CoI2 (CdI2 type): vary pressure until the mean nearest-neighbour distance is 2.6318 Å (tolerance 0.0010 Å). Calculated with rev-vdW-DF2 using VASP 6.6.1. Runs are available only at 0, 0.5, 1 and 2 GPa.

Run 1, at 0 GPa: 2.6522 Å. The result is too high, and pressure usually brings the atoms closer together. That points to 0.5 GPa, which was run next and gives 2.6465 Å. Estimate by straight line: 1.79 GPa. Next run at 2 GPa: 2.6313 Å. At 2 GPa: 2.6313 Å. Meets 2.6318 Å. Search closed after three runs.